I want the share of Cd replaced by Zn at which CdTe (zinc blende) has a mean nearest-neighbour distance of 2.6621 Å, to within 0.0060 Å. The runs are bond-order calculations in LAMMPS. I can only run the calculations at 0, 25, 50, 75 and 100 %.

The first setting I try is 0 %. Result: 2.8080 Å. My first run was at one end of the range of settings, and its value came out too high. That leaves only settings on one side, so I ran 25 % next. It gives 2.7052 Å.

Right direction, too small a step. Next run at 50 %: 2.6747 Å. Still short of the target in the same direction, so next is 75 %. Result: 2.6447 Å. Search finished with no setting inside the tolerance. 50 % and 75 % sit next to each other and their results enclose 2.6621 Å. The better of the two is 50 %, giving 2.6747 Å. A straight line through both results crosses 2.6621 Å at about 60 %.